The aim is to find the pressure at which the lattice parameter c of ScTaPb2O6 (P4/mmm) reaches 8.09 Å, to within 0.01 Å. This is determined from calculations with PBEsol in VASP. Runs can be carried out at 0, 4, 8 and 16 GPa, and nowhere in between.

A first run at 0 GPa yields 8.16 Å. At this stage the result is too high. It is known that pressure usually shortens the lattice parameters, so the search moved to 8 GPa, which gave 8.03 Å. A linear estimate from the last two runs puts the target at roughly 4.3 GPa. The closest setting available is 4 GPa, and it gives 8.09 Å. The result is within the tolerance, and no further runs are needed.